**Finding a crystal with a chosen refractive index among crystals that contain niobium**

We have 12 crystals that contain niobium and want one whose refractive index is 1.98, give or take 0.02. We calculate the refractive index for one candidate after another with PBEsol in VASP 6.6.1.

Earlier calculations already give the band gap of each candidate, so we list them here.

<table>
<tr><th>candidate</th><th>structure</th><th>band gap (eV)</th></tr>
<tr><td>CsNbF6</td><td>R-3</td><td>5.6</td></tr>
<tr><td>NbCu3Se4</td><td>P-43m</td><td>1.3</td></tr>
<tr><td>Na2TaNbO6</td><td>Fm-3m</td><td>1.9</td></tr>
<tr><td>NbAlO4</td><td>Pbcn</td><td>2.7</td></tr>
<tr><td>Cs2NbSbO6</td><td>Fm-3m</td><td>1.3</td></tr>
<tr><td>CsKNb2O6</td><td>R3m</td><td>2.6</td></tr>
<tr><td>LaNbGe2O8</td><td>I-4m2</td><td>2.5</td></tr>
<tr><td>CsNbO3</td><td>Amm2</td><td>3.6</td></tr>
<tr><td>LiNbO3</td><td>R3c</td><td>3.5</td></tr>
<tr><td>Ba2LaNbO6</td><td>Fm-3m</td><td>3.1</td></tr>
<tr><td>TaNbV2O10</td><td>P4</td><td>1.7</td></tr>
<tr><td>NbPb2BiO6</td><td>Amm2</td><td>1.5</td></tr>
</table>

Among crystals that contain niobium, a larger band gap mostly goes with a lower refractive index, judging by earlier results. That guides our choice here.

We try Na2TaNbO6 first and find 2.39. That is too high, so we pick a crystal with a larger band gap: LiNbO3, at 3.5 eV, which gives 2.34. The result is above the target, so we go for a larger band gap. With CsNbF6, at 5.6 eV, we get 1.50. That is too low, so we pick a crystal with a smaller band gap: CsNbO3, at 3.6 eV, which gives 1.98. So this is the crystal we are looking for, and we stop after four runs.